**Band gap across crystals that contain sulfur: finding a match to the target**

The search covers 11 crystals that contain sulfur, looking for a band gap of 0.6 eV within 0.1 eV, and each candidate is calculated individually with r2SCAN+D4 in VASP 6.6.1. The geometries used here come from an earlier relaxation with r2SCAN. The mean atomic mass is already known for every candidate and is listed below.

| candidate | structure | mean atomic mass (u) |
|---|---|---|
| Li3PS4 | I-42m | 22.5 |
| Zn2SeS | P3m1 | 60.4 |
| Cu3AsSe2S2 | Cmm2 | 61.0 |
| ZnCd9Hg2S12 | Cm | 77.6 |
| KAgSb2S4 | C2 | 64.8 |
| MgAu2SiSe3S | Cm | 89.4 |
| Hg2TeS | R3m | 140.2 |
| MgHg4S5 | I-4 | 98.7 |
| MgCdS2 | R3m | 50.2 |
| CdSO4 | Cmcm | 34.7 |
| Hg3Se2S | P-3m1 | 132.0 |

For crystals that contain sulfur, earlier results show that the band gap is mostly smaller where the mean atomic mass is higher, so the search follows that trend.

1. Starting with KAgSb2S4, the calculation gives 1.1 eV.
2. The result is too high, so a crystal whose mean atomic mass is higher comes next. That is ZnCd9Hg2S12 (77.6 u), which gives 1.3 eV.
3. For ZnCd9Hg2S12 the value went the wrong way despite the rule of thumb, which shows that the mean atomic mass alone does not decide the outcome. Even so, the search goes on. Being too high, this calls for a candidate with a mean atomic mass that is higher. MgHg4S5, at 98.7 u, gives 0.6 eV.

This is the one we were after, which ends the search after three runs.